### Picking out one of the crystals of space group R-3m that contain chlorine by its minimum direct gap

Goal: find a crystal among 8 crystals of space group R-3m that contain chlorine with a minimum direct gap of 1.922 eV ± 0.100 eV. Each candidate gets its own PBEsol run in FLEUR MaX-R8.1. The crystal structures were relaxed with PBE beforehand. The mean atomic mass is already known for each candidate:

```
candidate,mean atomic mass (u)
Li4BrCl3,26.75
Li2ICl,44.06
GePbCl4,70.27
Ag2ICl,94.52
K2ICl,60.14
CsNaCl2,56.70
Na2BrCl,40.33
Na2ICl,52.08
```

Earlier results for crystals of space group R-3m that contain chlorine show that those with a higher mean atomic mass mostly have a smaller minimum direct gap. That guides which candidate to try.

CsNaCl2 goes first and comes out at 4.454 eV. Too high. Going to a higher mean atomic mass, I picked GePbCl4 (70.27 u), which gives 3.021 eV. That's too high, so next is a crystal with a higher mean atomic mass: Ag2ICl, at 94.52 u. It gives 0.481 eV. Nothing found after three runs. The goal was 1.922 eV, and the results point to a mean atomic mass somewhere between 70.27 u and 94.52 u. No candidate left to try sits in that range. The nearest value came from GePbCl4, with 3.021 eV.